## Dependence of the shortest interatomic distance of MoS2 (3R-MoS2 type) on the pressure

For MoS2 (3R-MoS2 type), the pressure is varied until the calculated shortest interatomic distance equals 2.388 Å within 0.004 Å. All runs use PBE+D3(BJ) in the unnamed code. Calculations are available only at the settings -2, -1, 0, 3, 7, 15, 30, 50, 75 and 100 GPa.

The search begins at 0 GPa, where the result is 2.399 Å. It is established that pressure usually brings the atoms closer together. Since the value so far is too high, the search moved to 3 GPa, where the calculation gave 2.389 Å. That result is within the tolerance, and the search is complete after two runs.